Our aim is a lattice parameter c of 9.6365 Å for NaLiMg2F6 (Amm2), within 0.0300 Å. The setting to vary is the pressure, and each run is a PBEsol calculation in VASP 6.6.1. Runs can be done at 0, 2.5, 5 and 10 GPa, but not at any setting in between or beyond.

Our starting point is 0 GPa, which gives 9.7050 Å. So far the value is too high. Since pressure usually shortens the lattice parameters, the next setting to try is 2.5 GPa, which gives 9.5384 Å. Between 0 GPa and 2.5 GPa, two neighbouring settings, the result crosses the target of 9.6365 Å, yet neither result is close enough to count. The best we can offer is 0 GPa, which gives 9.7050 Å. Linear interpolation places the target near 1.0 GPa.